## Finding a crystal with a target ionisation energy among films that contain fluorine

The task: among 8 films that contain fluorine, find one with an ionisation energy of 6.660 eV, within 0.070 eV. Each candidate takes a PBEsol+D3(BJ) calculation in SIESTA 5.4.2, run one after another. Each candidate's band gap is known from earlier calculations and is shown below.

\begin{tabular}{lrrr}
\hline
candidate & crystal structure & film & band gap (eV) \\
\hline
SrF2(111) & fluorite & 10.0 Å & 6.9 \\
ZnHgF4(100) & Cmmm & 3.5 Å & 0.9 \\
KSbF6(001) & Fm-3m & 9.0 Å & 4.8 \\
LaOF(0001) & R-3m & 6.7 Å & 4.7 \\
RbAgF2(001) & – & 11 Å, Ag at the surface & 1.8 \\
LaAgF4(11-20) & R-3m & 6.2 Å & 2.8 \\
RbLaF4(11-20) & R-3m & 6.2 Å & 6.0 \\
LuOF(0001) & R-3m & 12.4 Å & 4.6 \\
\hline
\end{tabular}

Among films that contain fluorine, a larger band gap mostly goes with a higher ionisation energy, according to earlier results. This helps us choose.

Starting with KSbF6(001), we get an ionisation energy of 9.523 eV.

To come down, we choose ZnHgF4(100), whose band gap is smaller, at 0.9 eV. Its result is 6.636 eV.

ZnHgF4(100) gives 6.636 eV, close enough to 6.660 eV, so the search ends here after two runs.